Using GPAW 26.7.0 with PBEsol, we look for the biaxial strain in the (0001) plane at which the minimum direct gap of KCaCO3F (P-6m2) comes to 4.307 eV, to within 0.005 eV. Relaxation of the structures had been done with r2SCAN ahead of these runs. At settings other than -2, -1, 0, +1 and +2 %, no runs can be done.

With −1 % as the starting point, the value is 4.389 eV. Since the value is too high and a single run cannot tell the direction, −2 % is tried next, giving 4.404 eV. That step went the wrong way, so 0 %, on the other side, is next. It gives 4.368 eV. Still short of the target, so the search continues to +1 %: 4.340 eV. Drawing a straight line through the last two points puts the target near +2.2 %, so +2 % comes next and gives 4.305 eV. The target of 4.307 eV is met within the tolerance, and the search is complete after five runs.